The question addressed here is at which pressure the density of Si3Ge2 (Cm) reaches 3.705 g/cm³, within 0.006 g/cm³. It is answered by Tersoff calculations in LAMMPS. The available runs are restricted to 0, 1, 2 and 3 GPa, and no intermediate settings can be computed.

The search begins at 0 GPa, where the value is 3.626 g/cm³. The current value is too low. It is known that pressure raises the density. The search therefore moves to 2 GPa, which yields 3.706 g/cm³. This value meets the target of 3.705 g/cm³ within the tolerance, and no further run is needed. From interpolation between the calculated points, a value of exactly 3.705 g/cm³ corresponds to about 1.98 GPa.